The question here is at which biaxial strain in the (010) plane the density of Ti2W3 (Fmmm) reaches 13.104 g/cm³, within 0.020 g/cm³. I answer it with calculations using EAM in LAMMPS. The setup allows runs at -2.25, -1.5, -0.75 and 0 %, with no settings in between or beyond these.

First run: at 0 %, the value is 12.970 g/cm³. The value so far is too low. Since stretching a crystal usually lowers its density, the next run moves to −0.75 %, which gives 13.102 g/cm³. This lies within the tolerance of the target, so the search ends here.